Determination of the pressure at which Ca2ZrTiO6 (P4/mmm) attains a target lattice parameter a

The aim was to find the pressure for which the lattice parameter a of Ca2ZrTiO6 (P4/mmm) equals 3.987 Å to within 0.003 Å. To this end, PBE calculations were run with VASP 6.6.1. No runs can be carried out except at 0, 3, 6 and 9 GPa.

A first calculation was made at 0 GPa, yielding 4.035 Å. A value that is too high has been obtained up to this point. Since pressure usually shortens the lattice parameters, the setting 3 GPa is selected next, and the result is 4.011 Å. A linear estimate from the two most recent runs gives about 6.0 GPa. Since 6 GPa is the nearest available setting, it was used. The result was 3.989 Å. The tolerance is met, and the search is concluded with three runs in total.